# Setting the mean nearest-neighbour distance of Al2PN (R3m) by biaxial strain in the (0001) plane

The aim here is to find the biaxial strain in the (0001) plane at which Al2PN (R3m) has a mean nearest-neighbour distance of 2.0291 Å, give or take 0.0010 Å. Each run uses PET-OMat-S+D3(BJ) in UPET. Runs can be done only at -2.4, -1.2, 0, +1.2 and +2.4 %, and at no other settings.

Run one is at 0 % and comes out at 2.0222 Å. The current value is too low. It is known that stretching a crystal usually moves its atoms apart, so +1.2 % is the sensible next setting. It gives 2.0290 Å. This result is within tolerance, and the search is done.